Finding the share of Ti replaced by Nb at which Ti2Rh (I4/mmm) reaches a set lattice parameter a

Sought is the share of Ti replaced by Nb that brings the lattice parameter a of Ti2Rh (I4/mmm) to 3.0417 Å, to within 0.0003 Å, as calculated with r2SCAN+rVV10 in the unnamed code. Results can be obtained for 0, 2.78, 5.56 and 10 %, and for no other settings.

Starting at 10 %, the result is 3.0515 Å. Result of the first run: too high, at an extreme setting. That leaves the settings on one side only. Next: 5.56 %, which gives 3.0459 Å. By a linear estimate from the last two runs, the target lies near 2.2 %. The closest setting available, 2.78 %, gives 3.0425 Å. Since the last step helped but fell short, 0 % comes next. It gives 3.0417 Å. That result is close enough to the target of 3.0417 Å, and the search stops after four runs.